## Finding the biaxial strain in the (001) plane that gives ZnO2 (Pa-3) a chosen density

The target is a density of 5.53 g/cm³ for ZnO2 (Pa-3), with a tolerance of 0.01 g/cm³. Runs with r2SCAN in the unnamed code are made at different values of the biaxial strain in the (001) plane until it is met. Calculations are available only at 0, +1, +2 and +3 %.

The search begins at 0 %, which yields 5.59 g/cm³. Because stretching a crystal usually lowers its density, the search can respond to a value that is too high in a definite way. It continues with +1 %. That run gives 5.53 g/cm³. This result is within the tolerance. No further run is needed.